Thickness of a film with (001) faces as a control on the minimum direct gap of AlN (rock salt)

Goal: a minimum direct gap of 3.49 eV for AlN (rock salt), within 0.02 eV, by choice of thickness of a film with (001) faces. The runs are done with PBE in FLEUR. The geometries used here come from earlier relaxations with r2SCAN. Only the settings 4, 6.1, 8.1 and 10.1 Å are available for runs.

The first run, at 8.1 Å, gives 3.45 eV. Since the value is too low and the direction is unknown, we try 10.1 Å. This gives 3.50 eV. The value is close enough to the target, so the search ends after two runs.